Finding the pressure that gives AlBN2 (P3m1) a chosen minimum direct gap

The question here is at which pressure the minimum direct gap of AlBN2 (P3m1) reaches 6.586 eV, within 0.010 eV. I answered it with HSE06@PBE calculations in GPAW. These calculations start from structures that had already been relaxed with PBEsol. The calculations can only be done at 0, 2, 4 and 8 GPa.

I started at 0 GPa. This gives 6.510 eV. The first result, taken at the outermost setting, was under the target. The search can only move one way from there, so 4 GPa followed, giving 6.664 eV. A straight line through the last two runs reaches the target at about 2.0 GPa. The nearest available setting is 2 GPa. It gives 6.588 eV. This result is within the tolerance of the target. The search ends here.